# Which share of F replaced by H brings MgF2 (rutile) to the set lattice parameter a

Goal: find the share of F replaced by H at which the lattice parameter a of MgF2 (rutile) reaches 4.47 Å, within 0.01 Å. Calculations with PBEsol in VASP 6.6.1 answer this. Calculations are available at 0, 37.5, 62.5, 75 and 100 % and at no other settings.

At 0 % the result is 4.63 Å. First run at an end of the range: too high. Remaining settings all lie on one side, and 37.5 % is next, with 4.58 Å. Right direction, but too short a step. Going further, to 75 %, gives 4.52 Å. The last step went the right way but not far enough, so the next run is at 100 %, further on. It gives 4.47 Å. Close enough to 4.47 Å, and the search stops here.